Biaxial strain in the (001) plane as a control parameter for the volume per atom of WMoO6 (Fm-3m)

For WMoO6 (Fm-3m), we look for the biaxial strain in the (001) plane that gives a volume per atom of 13.4 Å³, accepting a deviation of 0.1 Å³. The runs are done with VASP at the PBE level. The runs can only be carried out at the following settings: -2.4, -1.2, 0, +1.2 and +2.4 %.

The first run, at 0 %, gives 14.0 Å³. Known from physics: stretching a crystal usually gives it more volume. With the current value too high, the search moves to −1.2 % and obtains 13.7 Å³.

A straight line through the two latest points gives about −2.4 %. We run the nearest available setting, −2.4 %, and get 13.4 Å³. With this, the target of 13.4 Å³ is met within the tolerance, and the search stops.